Sought: the biaxial strain in the (0001) plane that brings the volume per atom of Si6SnC7 (R3m) to 11.502 Å³, within 0.040 Å³. Each run uses r2SCAN in VASP 6.6.1. The choice is limited to -2, -1, 0, +1 and +2 %, since calculations are possible at these settings and at no others.

First, 0 %: the run gives 11.100 Å³. It is known that stretching a crystal usually gives it more volume. Because the current value is too low, the next run used +2 % and obtained 11.502 Å³. This is within the tolerance. The search is complete after two runs.